Finding the biaxial strain in the (010) plane that gives VMoC2 (Pmma) the density we want

At what biaxial strain in the (010) plane does the density of VMoC2 (Pmma) reach 7.054 g/cm³, to within 0.008 g/cm³? In this example we answer that question with PET-MAD-S 1.6 calculations in UPET. Runs are possible at 0, +0.5, +1 and +1.5 %, and at no other settings in between or beyond these.

Our first calculation is at 0 %. The result is 7.162 g/cm³. At the moment the value is too high. It helps to recall that stretching a crystal usually lowers its density. Following this, we choose +0.5 %, and the result is 7.110 g/cm³.

If we draw a straight line through the last two results, it meets the target at roughly +1.04 %. We therefore run at +1 %, the closest available setting, and get 7.058 g/cm³. This is within the tolerance, so the search ends here.

The runs discussed above are collected in the table below, in the order in which they were carried out.

| strain (%) | density (g/cm³) |
|---|---|
| 0 | 7.162 |
| 0.5 | 7.110 |
| 1 | 7.058 |